The question here is which of 12 crystals of space group P4mm that contain nitrogen reaches an elastic constant C11 of 446 GPa, within 10 GPa. Candidates are calculated one after the other with PET-OMAD-S, using UPET 0.3.1.

Previous calculations provide the formation energy of each candidate. They are summarised in the table below.

```
candidate  formation energy (eV/atom)
Zr2Nb2CN3                       −1.43
Ba2ScVN4                        −1.20
Hf3WCN3                         −1.27
Ti2Nb2CN3                       −1.41
ScAl2InN4                       −1.04
Hf2Nb2CN3                       −1.44
Ti2CdN2                         −0.94
Y2ScInN4                        −1.38
Ti2ZnN2                         −0.93
Nb2V2CN3                        −1.00
Hf3TiCN3                        −1.72
Hf3TiC2N2                       −1.48
```

Among crystals of space group P4mm that contain nitrogen, earlier results suggest that the elastic constant C11 mostly falls as the formation energy rises. The search uses this to choose the next candidate.

The search starts with Ba2ScVN4, whose elastic constant C11 turns out to be 162 GPa. Too low, so the next choice is Hf3TiC2N2, whose formation energy is lower (−1.48 eV/atom). The result is 459 GPa. By a linear estimate from the last two results, the target corresponds to a formation energy near −1.47 eV/atom. The closest remaining candidate is Hf2Nb2CN3 (−1.44 eV/atom), which yields 473 GPa. The result for Hf2Nb2CN3 moved away from the target, against the rule of thumb. So the formation energy is not all that counts, and the search continues. To bring the result down, the search picks a crystal with a higher formation energy: Y2ScInN4 (−1.38 eV/atom). It gives 315 GPa. A linear estimate from the last two results places the target near a formation energy of −1.43 eV/atom. The closest remaining candidate is Zr2Nb2CN3, at −1.43 eV/atom. It gives 442 GPa. With this result the search is complete. It took five runs in total.